Among 10 films that contain indium, which one reaches a work function of 3.9 eV, to within 0.1 eV? Candidates are calculated one by one with PBEsol in the unnamed code. The following table shows the mean nearest-neighbour distance of the candidates, as obtained in earlier calculations.

| candidate | crystal structure | film | mean nearest-neighbour distance (Å) |
|---|---|---|---|
| Sc3Al2In5N10(010) | – | 8 Å, Al at the surface | 2.1070 |
| LiIn2Ru(110) | Heusler | 11.4 Å | 2.7373 |
| LaInCu2(110) | Heusler | 4.8 Å | 2.6889 |
| Al2InAsN2(11-20) | P3m1 | 8.7 Å | 2.0043 |
| Zr3AlIn2(110) | P4/mmm | 6.5 Å | 2.9941 |
| Sc6In2O(111) | Fm-3m | 15.4 Å | 2.4009 |
| ScGaIn2N4(11-20) | R-3m | 6.4 Å | 2.0566 |
| ScInN2(010) | C2/m | 4.8 Å | 2.1803 |
| InS(010) | Pnnm | 10.7 Å | 2.5715 |
| V2In(100) | I4/mmm | 7.9 Å | 2.5217 |

The choice is guided by earlier results for films that contain indium. In these, crystals with a larger mean nearest-neighbour distance mostly have a smaller work function.

1. I start with InS(010), which gives 4.4 eV.
2. That is too high, so the next candidate should have a larger mean nearest-neighbour distance: LiIn2Ru(110), with 2.7373 Å. It gives 4.3 eV.
3. Above target. The next choice is Zr3AlIn2(110), with a larger mean nearest-neighbour distance of 2.9941 Å, giving 3.9 eV.

This is the crystal that was looked for, so the search ends here.